The shear strain between [0001] and [11-20] is sought at which AlGaInAs3 (P3m1) has a band gap of 0.86 eV, with a tolerance of 0.01 eV. Calculations with HSE06@PBE in GPAW 26.7.0 decide the question. The geometries were taken from a prior relaxation with PBEsol. Runs can be performed at 0, +1.8, +3.6 and +5.4 %, and at no other setting.

Starting at +1.8 %, the result is 0.89 eV. The value is above the target. To find which way the setting must move, a second run is made at 0 %, which gives 0.90 eV. Wrong direction. Next run at +5.4 %, on the opposite side: 0.80 eV. Since the target is bracketed by the runs at +1.8 % and +5.4 %, an intermediate setting, +3.6 %, is tried next. It gives 0.85 eV. With this result the target of 0.86 eV is reached within the tolerance, and the search stops. An interpolation between the runs puts the setting that gives exactly 0.86 eV near +3.15 %.

A complete record of the runs, in the order carried out, is given below.

```
strain (%),band gap (eV)
1.8,0.89
0,0.90
5.4,0.80
3.6,0.85
```